For MoSiC2 (P6_3mc) I looked for the biaxial strain in the (0001) plane that gives a density of 5.21 g/cm³, accepting a deviation of up to 0.01 g/cm³. The calculations were done with SevenNet-l3i5 in SevenNet. Runs are available only at -1, 0, +1 and +2 %.

A first calculation at +1 % yields 5.27 g/cm³. The value so far is too high. Since stretching a crystal usually lowers its density, I moved to +2 %, which gave 5.21 g/cm³. This value is acceptable, and I stopped the search.